### Worked exercise: searching crystals of space group C2 for a given effective electron mass

Problem: among 13 crystals of space group C2, find one with an effective electron mass within 0.030 mₑ of 0.526 mₑ. Method: PBEsol, in the unnamed code, calculating one candidate after another.

The table below lists the band gap for each candidate, taken from earlier calculations.

| candidate | band gap (eV) |
|---|---|
| Si6GeSnO16 | 3.951 |
| Si3CO8 | 5.832 |
| Ta2Zn3CdN6 | 1.445 |
| Al2GaAg3Se6 | 0.350 |
| HfZnSi2O7 | 4.042 |
| Y2ScCuAg2O6 | 2.343 |
| GaPSe2S2 | 1.516 |
| Zr2SnO6 | 3.814 |
| AlAgSiTe2Se2 | 1.454 |
| Zn3SiGe2P6 | 0.316 |
| Ca3Mg3N4 | 0.750 |
| CaMg5N4 | 1.094 |
| Ga3AsP2O12 | 3.818 |

Among crystals of space group C2, a larger band gap mostly goes with a larger effective electron mass, according to earlier results. This helps us choose the next candidate. The first candidate is Ta2Zn3CdN6, and its effective electron mass comes out as 0.454 mₑ. The result is below the target. The next candidate should have a larger band gap, so we take GaPSe2S2 (1.516 eV) and obtain 0.645 mₑ. Since the value is too high, we look for a smaller band gap. AlAgSiTe2Se2, at 1.454 eV, gives 0.526 mₑ. The result fits the target of 0.526 mₑ, so this is the crystal we wanted. In all, the search took three runs.